For LiCrS2 (C2/m), the pressure is sought that gives a maximum atomic spin moment of 2.637 μB, with a tolerance of 0.005 μB. All runs use AM05 in VASP. Structural relaxation preceded these calculations and was done with PBEsol. The available settings are limited to 0, 1.5, 3 and 6 GPa, and each run uses one of these.

At 0 GPa the first result is 2.661 μB. The first run used an end setting of the range and its result was too high, so only settings on one side remain. The next is 1.5 GPa, which gives 2.637 μB. The value is within the tolerance, which ends the search after two runs.